Here is the question. Which of these 10 crystals that contain ruthenium has a net spin moment per atom of 0.381 μB, within 0.030 μB? We calculate the net spin moment per atom one candidate at a time, with r2SCAN in VASP. One point on the geometry. The structures come from an earlier relaxation with PBEsol. Earlier calculations already give the density of states near the Fermi level for each candidate. The table shows them.

```
candidate   structure  DOS within 0.2 eV of the Fermi level (states/eV per atom)
TaCo2Ru2W        Imm2                                                       0.96
Co3Ru        P6_3/mmc                                                       1.17
Co3Ru4           R-3m                                                       1.19
BaSrRu2O6        Imm2                                                       0.24
TaAlCoRu         Pmmm                                                       0.38
CoRu2           P-3m1                                                       0.94
ZrRuSnPbO6       Imm2                                                       0.23
Co2NiRu         P-6m2                                                       0.96
Ta2FeRu        P4/mmm                                                       0.56
Sr2RuSnO6      P4/mmm                                                       0.17
```

For crystals that contain ruthenium, a higher density of states near the Fermi level mostly goes with a larger net spin moment per atom. That is what earlier results show. So it guides which candidate we pick.

We start with Sr2RuSnO6. The result is 0.203 μB.

That is too low. So we want a crystal whose density of states near the Fermi level is higher. We take TaAlCoRu, with a density of states near the Fermi level of 0.38 states/eV per atom. It gives 0.247 μB.

Too low. We move to Ta2FeRu, whose density of states near the Fermi level is higher at 0.56 states/eV per atom. That gives 0.383 μB.

This is close enough to 0.381 μB. So this crystal is the one we wanted.